I search for the biaxial strain in the (010) plane that gives Ni2SiGe (Pmc2_1) a mean nearest-neighbour distance of 2.2960 Å (tolerance 0.0005 Å), calculating with PET-MAD-S 1.6 in UPET. The settings available to me are -1, -0.5, 0, +0.5 and +1 %, and no others.

I start at +1 %, which gives 2.2996 Å. The last result is too high, and stretching a crystal usually moves its atoms apart. I therefore chose 0 % as the next setting. Result: 2.2950 Å. With the target between the values at 0 % and +1 %, I pick +0.5 % between them. It gives 2.2973 Å. Between 0 % and +0.5 % there is no further setting to try. Their results bracket 2.2960 Å, but neither falls within the tolerance. I note 0 % as the closest, with 2.2950 Å, and a linear estimate of about +0.22 % for where 2.2960 Å would be reached.

I list the runs above again in the table, in the order in which they were made.

| strain (%) | mean nearest-neighbour distance (Å) |
|---|---|
| 1 | 2.2996 |
| 0 | 2.2950 |
| 0.5 | 2.2973 |